Using rev-vdW-DF2 in Quantum ESPRESSO, we searched for the biaxial strain in the (0001) plane giving a band gap of 0.62 eV for MoTe2 (P6_3/mmc), to within 0.01 eV. Only the settings -0.75, 0, +0.75 and +1.5 % were accessible to the calculations.

The search began at 0 %, with a result of 0.66 eV.

Too high, with no direction known from one run: the next run was at −0.75 % and gave 0.68 eV.

Following a straight line through the previous two runs to about +1.50 %, we ran at the nearest setting, +1.5 %, and obtained 0.60 eV.

From a straight line through the last two points, the target lay at about +0.94 %. The run at +0.75 %, the nearest setting, gave 0.62 eV.

That result lay close enough to the target of 0.62 eV, so no further runs were made.